Screening of crystals that contain antimony for a specified density

Using LDA in Quantum ESPRESSO, we calculated the density for one candidate at a time in order to find which of 13 crystals that contain antimony reaches 4.5 g/cm³ within 0.2 g/cm³. Below, the candidates are listed together with their previously known mean atomic mass.

| candidate | mean atomic mass (u) |
|---|---|
| K3TaSb2O9 (P-3m1) | 45.7 |
| Ga4SbAs2P (R3m) | 72.7 |
| AlSbN2 (R-3m) | 44.2 |
| In6SbAs3N2 (P3m1) | 88.6 |
| Ga2SbAs (R3m) | 84.0 |
| AgAuSb2 (Cmmm) | 137.1 |
| MgGeSbAs (I2_12_12_1) | 73.4 |
| LaPtSb (half-Heusler) | 151.9 |
| Al4InSbAs4 (Imm2) | 64.4 |
| K3Sb (Fm-3m) | 59.8 |
| Ga5InSbAs5 (P3m1) | 80.0 |
| MgPdSb (half-Heusler) | 84.2 |
| MgHgSb (half-Heusler) | 115.6 |

Earlier data for crystals that contain antimony suggest that the mean atomic mass and the density vary together: where the mean atomic mass is higher, the density is mostly higher as well. The choice of candidates followed this pattern.

The search started with LaPtSb, yielding 10.0 g/cm³. With the result above the target, the search moved to Al4InSbAs4, whose mean atomic mass is lower at 64.4 u, and obtained 4.4 g/cm³. As the value lies within the tolerance, this is the crystal sought, found after two runs.